This search looks for the biaxial strain in the (001) plane at which the electronic permittivity of BaYSe2F (P4/mmm) equals 5.933 within 0.009. Each run is a PBEsol calculation in the unnamed plane-wave code. The workflow only runs at a fixed set of settings, so I can choose among -3, -2, -1 and 0 % and no other values.

At 0 %, the first calculation yields 5.818. Because the first run, at the end of the range, gave a value that was too low, I could only move in one direction. I chose −2 % and obtained 5.928. The value is within the tolerance, which completes the search in two runs.